# Selection of a crystal by maximum zone-centre phonon frequency without LO shift from crystals of four elements

Among 10 crystals of four elements, a crystal with a maximum zone-centre phonon frequency without LO shift of 698.46 cm⁻¹, within 30.00 cm⁻¹, was sought by calculating the maximum zone-centre phonon frequency without LO shift of one candidate after another with r2SCAN+D3(BJ) in the unnamed plane-wave code.

The table below lists the candidates together with their bulk modulus, taken from earlier calculations.

| candidate | bulk modulus (GPa) |
|---|---|
| YSc2GaN4 (I4/mmm) | 201.1 |
| ScInCu2O4 (P-3m1) | 148.5 |
| LuBiS2O (P4/nmm) | 74.0 |
| SiGeSn2O8 (P2/m) | 248.5 |
| Cd4Hg2Te3Se3 (P3m1) | 46.7 |
| ScSbTeSe2 (R3m) | 39.0 |
| YScInN3 (P3m1) | 191.1 |
| TiCd2SiO6 (Fm-3m) | 235.3 |
| YScGaN3 (P3m1) | 201.7 |
| MgZnH4O4 (C2/m) | 63.6 |

For crystals of four elements, earlier calculations indicate that the maximum zone-centre phonon frequency without LO shift is mostly higher where the bulk modulus is higher. The search made use of this.

A calculation for ScSbTeSe2, the first candidate, yields 259.37 cm⁻¹. As the value is below the target, LuBiS2O is chosen next for its higher bulk modulus of 74.0 GPa, and it gives 537.22 cm⁻¹. The result lies below the target, and the search moves to a higher bulk modulus. For ScInCu2O4 (148.5 GPa) the calculation yields 746.40 cm⁻¹. The search ended without a match. Taken together, the results and the rule that guided the search place the sought crystal at a bulk modulus between 74.0 GPa and 148.5 GPa, yet none of the remaining candidates falls within that interval. The closest value obtained was that of ScInCu2O4, at 746.40 cm⁻¹.